For Au4SnPbP4 (Amm2), the pressure that gives a lattice parameter b of 3.2356 Å within 0.0040 Å is determined with r2SCAN, using the unnamed plane-wave code. Only the settings 0, 1, 2 and 4 GPa are available for runs.

The initial calculation is performed at 0 GPa and yields 3.2582 Å.

Because pressure usually shortens the lattice parameters, and the value so far is too high, the search was moved to 1 GPa. A value of 3.2379 Å was found. This is within the tolerance, and the search ends after two runs.